# A prescribed density of states near the Fermi level for MnNi6Pt (Fm-3m) and the share of Ni replaced by Co required to reach it

The aim is to find the share of Ni replaced by Co that brings the density of states near the Fermi level of MnNi6Pt (Fm-3m) to 1.189 states/eV per atom, within 0.010 states/eV per atom. This is done by a sequence of calculations with PBEsol in GPAW. The settings open to calculation are restricted to 0, 33.3, 66.7, 83.3 and 100 %.

A first calculation is made at 83.3 %, giving 1.333 states/eV per atom.

This value is too high. Since a single run does not show in which direction to proceed, a second run is made at 66.7 %. It gives 1.259 states/eV per atom.

The change was in the right sense but insufficient. A run further on, at 0 %, follows and yields 1.194 states/eV per atom.

This value lies within the tolerance of the target, so the search is concluded after three runs.

The complete set of runs discussed above is given in the table that follows, arranged in the order of execution.

\begin{tabular}{lr}
\hline
share replaced (\%) & DOS within 0.4 eV of the Fermi level (states/eV per atom) \\
\hline
83.3 & 1.333 \\
66.7 & 1.259 \\
0 & 1.194 \\
\hline
\end{tabular}